The task is to find, among 10 crystals that contain tantalum, one whose elastic constant C44 is 64.54 GPa to within 6.00 GPa. Each candidate is calculated in turn with PET-MAD-S 1.6 in UPET. For each candidate, the formation energy is available from earlier calculations, as listed here.

```
candidate          formation energy (eV/atom)
Ti3TaC4 (Pm-3m)                         -1.02
Ta2W3CN4 (I4/mmm)                       -0.38
TiTaNbC3 (P3m1)                         -0.86
Ta3NbC4 (I4/mmm)                        -0.73
TaNbC2 (P3m1)                           -0.72
TiTa3C3 (R3m)                           -0.80
Ta2NbW5 (I4/mmm)                        -0.07
TaAlCN (P3m1)                           -0.68
Ta4CN2 (I4/mmm)                         -0.92
Ta3Nb (P4/mmm)                           0.00
```

For crystals that contain tantalum, earlier results suggest that the elastic constant C44 tends to be lower when the formation energy is higher. We let this guide the search. Starting with TiTa3C3, we find an elastic constant C44 of 112.60 GPa. Too high. We therefore choose Ta2W3CN4, whose formation energy is higher (-0.38 eV/atom), and find 47.15 GPa. Since the value is too low, we look for a lower formation energy. TaNbC2, at -0.72 eV/atom, gives 188.12 GPa. This is too high, so we turn to a crystal with a higher formation energy: TaAlCN, with -0.68 eV/atom. It gives 68.71 GPa. We can stop here, since TaAlCN gives 68.71 GPa, close enough to the target of 64.54 GPa.